### Finding the strain along [0001] under uniaxial stress that gives Ge2SnPb (R3m) a prescribed volume per atom

For Ge2SnPb (R3m), the volume per atom depends on the strain along [0001] under uniaxial stress. The aim is to find the setting that gives 31.413 Å³ within a tolerance of 0.010 Å³, and PBE calculations in GPAW 26.7.0 are used for this. Calculations can be carried out at the following settings only: -0.5, 0, +0.5 and +1 %.

A first run is made at +0.5 %, and a value of 31.590 Å³ is obtained.

It is known that stretching a crystal usually gives it more volume. With the current value too high, the setting is therefore moved to -0.5 %, and 31.410 Å³ is obtained. The target of 31.413 Å³ is thus met within the tolerance, and the search is complete after two runs.